Finding the biaxial strain in the (001) plane that gives ZrTaC2 (P4/mmm) its target strain normal to the plane

Goal: find the biaxial strain in the (001) plane at which the strain normal to the plane of ZrTaC2 (P4/mmm) reaches 0.409 %, within 0.040 %. We run PET-MAD-S 1.6 calculations in UPET. We can run the calculations only at -1.6, -0.8, +0.8 and +1.6 %.

We begin with +1.6 %, which yields -0.425 %. The value so far is too low. Since a crystal that is stretched in a plane usually gets thinner across it, the next run moves to +0.8 %, which gives -0.210 %.

From the last two runs a straight line gives roughly -1.50 %. We take -1.6 % as the nearest setting. Result: 0.407 %. The value is close enough to 0.409 %, so the search closes after three runs.